**Search over strain along [001] under uniaxial stress for a chosen mean nearest-neighbour distance of InSb (zinc blende)**

Calculations with optB88-vdW in SIESTA 5.4.2 are used to find the strain along [001] under uniaxial stress at which InSb (zinc blende) has a mean nearest-neighbour distance of 2.8767 Å, within 0.0006 Å. Calculations can be performed at -2, -1, 0, +1 and +2 % only.

The first run, at -1 %, gives 2.8792 Å. -2 % is chosen next because the value is too high and stretching a crystal usually moves its atoms apart. The calculation returns 2.8767 Å. This value is close enough to the target, and the search stops here.